Adjustment of pressure to reach the required maximum atomic spin moment of Mn3CoSi4 (R3)

This memo records a search for the pressure at which Mn3CoSi4 (R3) has a maximum atomic spin moment of 0.60 μB, within 0.01 μB, using PBE in Quantum ESPRESSO. Runs are available only at the following settings: 0, 2, 4 and 8 GPa.

The search starts at 0 GPa, which gives 0.64 μB. Result of the first run, made at an extreme setting: too high. This leaves settings on one side only. 4 GPa is run next and gives 0.60 μB. This is within tolerance of the target, and the search ends.